Which of these 11 crystals with the half-Heusler structure has a lattice parameter a of 6.24 Å, within 0.01 Å? We calculate the lattice parameter a for one candidate at a time, using MS2 in GPAW.

Here is the mean atomic mass of each candidate, which is already known:

```
candidate	mean atomic mass (u)
ZrGaAu	119.31
HfPtSi	133.89
ScRhSe	75.61
ScRhS	59.98
NbFeSb	90.17
ScAuSi	90.00
TiTaSi	85.63
TiNiSn	75.09
HfPdGe	119.18
LiAlC	15.31
HfGaAu	148.39
```

Earlier results tell us something useful about crystals with the half-Heusler structure: when the mean atomic mass is higher, the lattice parameter a is mostly larger as well. This guides which candidate we pick.

The first candidate is ScRhS, which gives 5.92 Å. We are below the target, which points to a higher mean atomic mass. The next candidate is NbFeSb, with a mean atomic mass of 90.17 u, and it gives 5.89 Å. This time the rule of thumb did not work: the result for NbFeSb moved away from the target. Other things besides the mean atomic mass matter, and the search goes on. Since the result is too low, the next candidate should have a higher mean atomic mass. We take ZrGaAu (119.31 u) and get 6.24 Å. So this is the crystal we were looking for, and the search stops here after three runs.